The task is to find the share of S replaced by Te at which BeS (zinc blende) has a density of 4.5 g/cm³, to within 0.1 g/cm³. The answer is sought through PET-MAD-S 1.6 calculations in UPET 0.3.1. Calculations are available at the following settings only: 0, 16.7, 66.7, 83.3 and 100 %.

The search begins at 83.3 %, which gives 4.8 g/cm³. The result lies above the target. To learn which way to go, a second calculation is made at 100 %, giving 5.0 g/cm³.

A linear estimate from the last two results places the target near 58 %. The closest setting that can be used is 66.7 %, which yields 4.4 g/cm³. This falls within the tolerance of the target, so the search ends.